Searching films with (010) faces for a wanted minimum direct gap

The question: which of 9 films with (010) faces has a minimum direct gap of 2.527 eV, within 0.060 eV? The minimum direct gap is calculated with PBEsol in Quantum ESPRESSO 7.5, one candidate at a time. The mean nearest-neighbour distance of every candidate is known from earlier calculations. Here they are.

```
candidate,crystal structure,film,mean nearest-neighbour distance (Å)
Ta2O5(010),Cmmm,19.5 Å,1.932
Mg4CdO5(010),Immm,8.7 Å,2.125
Bi2O3(010),P2_1/c,16.2 Å,2.152
KLaC2O6(010),C2/m,10.1 Å,1.533
MgZn3O4(010),Cm,4.9 Å,1.897
Na3PN2O6(010),Imm2,5.2 Å,1.601
Al2GaN3(010),Imm2,14.1 Å,1.874
CdAs(010),Pbca,7.8 Å,2.556
Li2TaNbO6(010),Amm2,6.6 Å,1.866
```

Earlier results on films with (010) faces help here. Where the mean nearest-neighbour distance is larger, the minimum direct gap is mostly smaller. The next candidate is chosen on this basis.

1. First candidate: Mg4CdO5(010), with a minimum direct gap of 2.224 eV.
2. Too low. The next choice is MgZn3O4(010), whose mean nearest-neighbour distance is smaller, at 1.897 Å. Its result is 1.902 eV.
3. This goes against the rule of thumb: MgZn3O4(010) lies further from the target. The mean nearest-neighbour distance alone does not decide the outcome. We go on. We are below the target. We pick a crystal with a smaller mean nearest-neighbour distance. That is Na3PN2O6(010), with 1.601 Å, and it gives 2.526 eV.

This is the crystal we wanted. No further candidates are needed.